# Selecting a crystal from crystals of space group R3 that contain oxygen by its density

The density of 9 crystals of space group R3 that contain oxygen is to be calculated with PBEsol in VASP, one candidate at a time, until one meets 7.7 g/cm³ within 0.1 g/cm³.

The table below gives the known mean atomic mass of each candidate.

```
candidate  mean atomic mass (u)
LiNbO3                       30
La2TiBiO6                    63
Y3SbO6                       48
LiCuIr2O6                    55
Ti2MnPdO6                    35
Hf2ZnCdO6                    63
FeCoBi2O6                    63
ZnCuSn2O6                    46
CrCuSn2O6                    45
```

For crystals of space group R3 that contain oxygen, earlier results indicate that the density is mostly higher where the mean atomic mass is higher, and the search made use of this. The first candidate is LiNbO3, whose density comes out as 4.3 g/cm³. This is too low, so a crystal with a higher mean atomic mass comes next: LiCuIr2O6, whose mean atomic mass is 55 u. It gives 9.1 g/cm³. From the last two results, a linear estimate suggests a mean atomic mass of about 48 u. Among the remaining crystals, Y3SbO6 (48 u) lies nearest and gives 5.6 g/cm³. After three runs, no untried candidate remains with a mean atomic mass between 48 u and 55 u, which is the interval where the results and the guiding rule place the wanted crystal. Of the crystals computed, LiCuIr2O6 came closest, with 9.1 g/cm³.